The task is to find the share of N replaced by O at which the lattice parameter c of YSc2InN4 (P2/m) reaches 5.697 Å, within 0.002 Å. Each run is a PBEsol calculation in VASP. Calculations can be performed at 0, 6.25, 12.5 and 25 % only.

A first calculation at 25 % gives 5.732 Å.

With the first run at an end of the range and its value too high, only one direction is left to explore. The workflow continues with 6.25 %: 5.698 Å.

The target of 5.697 Å is met within the tolerance after two runs.